We want the share of Hf replaced by Nb that brings the density of states near the Fermi level of HfTe2 (CdI2 type) to 0.60 states/eV per atom, with a tolerance of 0.01 states/eV per atom. To find it, we run calculations with LDA in PySCF 2.15.1 at several settings. Keep in mind that the geometries come from an earlier relaxation with r2SCAN+D3(BJ). Keep in mind that results can be obtained for 0, 33.3, 66.7 and 100 % only, so those are the settings we can check.

At 66.7 %, the first calculation gives 0.58 states/eV per atom. We are below the target and need a second point to find the direction. At 100 %, the result is 0.60 states/eV per atom. That is within the tolerance of the target, so no further runs are needed.